# Setting biaxial strain in the (001) plane to reach a chosen density in MgGa4CdO8 (F-43m)

The density of MgGa4CdO8 (F-43m) is to be brought to 5.84 g/cm³, within 0.01 g/cm³, by adjusting the biaxial strain in the (001) plane. All runs use SevenNet-0+D3(BJ) in SevenNet. Results can be obtained at -2, -1, 0, +1 and +2 %. Intermediate or additional settings are not available.

At 0 %, the initial calculation yields 5.76 g/cm³. At this stage the result is too low. It is known that stretching a crystal usually lowers its density. The search therefore moves to -1 %, where the value is 5.80 g/cm³. On a linear estimate from the last two runs, about -2.0 % is required. The run at -2 %, closest to this, gives 5.83 g/cm³. With this result inside the tolerance, the search stops.